The aim of this numerical experiment is to find the biaxial strain in the (001) plane at which the mean nearest-neighbour distance of SmRuSi (P4/nmm) reaches 2.6419 Å, within 0.0009 Å, using MACE-MPA-0 calculations in MACE. The setup permits computations at 0, +0.8, +1.6 and +2.4 %, and no further settings are included in the series.

The first run, at +1.6 %, gives 2.6530 Å. As the current result is too high and stretching a crystal usually moves its atoms apart, the search continues on the side this indicates, with +0.8 %. That run gives 2.6467 Å. A straight line through the last two runs reaches the target at about +0.19 %. The nearest available setting is 0 %, and there the calculation gives 2.6415 Å. That is close enough to the target, so the search stops at this point, having taken three runs.

Below, the runs are listed one by one in the order in which they were made.

```
strain (%)  mean nearest-neighbour distance (Å)
1.6                                      2.6530
0.8                                      2.6467
0                                        2.6415
```